# Search among crystals that contain tantalum for a set Debye temperature

Which of 13 crystals that contain tantalum has a Debye temperature of 327 K, to within 10 K? Each candidate is calculated in turn with MACE-MPA-0 in MACE 0.3.16. Previously calculated values of the volume per atom are as follows for each candidate.

| candidate | structure | volume per atom (Å³) |
|---|---|---|
| TaSi5C6 | P3m1 | 11.195 |
| TaNbN2 | P-6 | 11.472 |
| TaMo | CsCl type | 16.884 |
| CaTaO3 | cubic perovskite | 12.997 |
| Hf2TaC2N | P-3m1 | 11.684 |
| Ta3W3N4 | P4mm | 11.700 |
| TiTaRuW | F-43m | 15.854 |
| Ta5Nb | P-3m1 | 18.287 |
| Ta2Al9W | Fmmm | 14.957 |
| Ta5V3N8 | Amm2 | 9.934 |
| MgTa2SiO8 | P2 | 10.430 |
| ZrTa3WC5 | Cm | 11.351 |
| Rb2KTa3O9 | P3m1 | 13.517 |

Candidates are picked using a trend seen in earlier results for crystals that contain tantalum, where a larger volume per atom mostly goes with a lower Debye temperature.

1. Ta5Nb is tried first and gives 186 K.
2. The result falls short of the target, so a crystal with a smaller volume per atom is needed. TiTaRuW, with 15.854 Å³, gives 322 K.

With this result the crystal sought has been found, and the search ends.